**Locating the biaxial strain in the (0001) plane at which SiC (P6_3mc) reaches a target band gap**

SiC (P6_3mc): the biaxial strain in the (0001) plane is sought at which the band gap equals 1.88 eV within 0.02 eV. Runs use PBEsol in FLEUR. Structures: relaxed with PBE prior to these calculations. Runs are available only at 0, +1.5, +3 and +4.5 %.

First run, at 0 %: 2.11 eV. Run one sat at the edge of the available settings and came out too high. With one side left to search, +1.5 % is next. Result: 2.07 eV. Right direction, too short a step. The next run, at +4.5 %, gives 1.71 eV. The last two runs, joined by a straight line, put the target near +3.1 %. The run at +3 %, the closest setting available, gives 1.88 eV. The target is 1.88 eV, and this result is within tolerance. The search ends after four runs.

The following table lists each of the runs above in the order in which they were carried out.

\begin{tabular}{lr}
\hline
strain (\%) & band gap (eV) \\
\hline
0 & 2.11 \\
1.5 & 2.07 \\
4.5 & 1.71 \\
3 & 1.88 \\
\hline
\end{tabular}